Tuning the band gap of TaSbCl8 (Cmmm) through the pressure

Using RPBE in GPAW, we seek the pressure for which the band gap of TaSbCl8 (Cmmm) comes to 1.09 eV, allowing a tolerance of 0.01 eV. The crystal structures used here had been relaxed beforehand with a different method, PBE+D3(BJ). Runs were possible at 0, 0.5, 1, 1.5 and 2 GPa and at no other settings, which limits the question to these points.

A first calculation at 1 GPa gives 1.06 eV. Since the value is too low and one point gives no direction, we try 0.5 GPa next, which yields 1.09 eV. This meets the target of 1.09 eV within the tolerance, and the search stops.